**Picking, from crystals that contain zinc, a crystal with a chosen band gap**

Using GPAW 26.7.0 and r2SCAN+D3(BJ), the band gap of 12 crystals that contain zinc is calculated candidate by candidate until one reaches 2.527 eV within 0.080 eV. Before these calculations, all structures were relaxed with a different method, PBE. For every candidate, the mean atomic mass is known in advance:

| candidate | mean atomic mass (u) |
|---|---|
| ZnSe (wurtzite) | 72.18 |
| MgZn2TeS2 (Imm2) | 57.80 |
| ZnCu (CsCl type) | 64.46 |
| ZnGaInTe4 (I-4) | 108.62 |
| ZnO (P4_2/mnm) | 40.69 |
| ZnIn2Se4 (spinel) | 87.27 |
| ZnO (rock salt) | 40.69 |
| MgZnO2 (R-3m) | 30.42 |
| MgZnO2 (Pmc2_1) | 30.42 |
| ZnSeO4 (Cmcm) | 34.72 |
| MgZnCdS3 (P3m1) | 49.71 |
| ZnBeTeSe (P3m1) | 70.24 |

Earlier results for crystals that contain zinc show that those with a higher mean atomic mass mostly have a smaller band gap. This guides the choice of the next candidate. We begin with ZnIn2Se4 and obtain 0.553 eV. To bring the value up, the next candidate has a lower mean atomic mass: MgZnO2 (R-3m) (30.42 u). It returns 3.119 eV. To bring the result down, the search picks a crystal with a higher mean atomic mass: ZnO (P4_2/mnm) (40.69 u). It gives 1.142 eV. Next, a linear estimate gives a mean atomic mass of about 33.50 u, and ZnSeO4, with 34.72 u, is the closest candidate left. It gives 2.505 eV. With this crystal the search ends after four runs.